**Which of the crystals of space group Imma that contain nitrogen has the volume per atom we want**

To find, among 14 crystals of space group Imma that contain nitrogen, the one with a volume per atom of 11.84 Å³, within 0.08 Å³, I calculated the candidates one by one using PBEsol in VASP. For every candidate the mean atomic mass was already available, as the table below shows.

```
candidate  mean atomic mass (u)
LaZrNO2                   55.23
TiMoN                     52.61
Nb2CN                     52.96
ScGa2InN4                 44.41
ZrTi3N4                   36.36
ScAl2InN4                 33.72
Hf2SiN4                   63.01
Si2GeN4                   26.40
Hf2CN                     95.75
Zr3TiN4                   47.20
WMoN                      97.93
Si2SnN4                   32.99
HfNbN2                    74.85
VMoN                      53.63
```

Since earlier results for crystals of space group Imma that contain nitrogen show that a higher mean atomic mass mostly comes with a larger volume per atom, I let this guide the choice. The search began with ScAl2InN4, at 10.20 Å³. That is too low, so next I took a crystal with a higher mean atomic mass: Hf2SiN4, whose mean atomic mass is 63.01 u. It gave 11.43 Å³. The last two results, joined by a straight line, point to a mean atomic mass of about 72.77 u. Among the remaining crystals HfNbN2 is closest, with 74.85 u, and it gave 10.91 Å³. The rule of thumb failed for HfNbN2, whose result lay further from the target, so the mean atomic mass alone does not settle it. The search continued from that point. Since the result was below the target, I moved to Hf2CN, with a higher mean atomic mass of 95.75 u, and got 11.78 Å³. That matches 11.84 Å³, so this crystal is the one the search was after.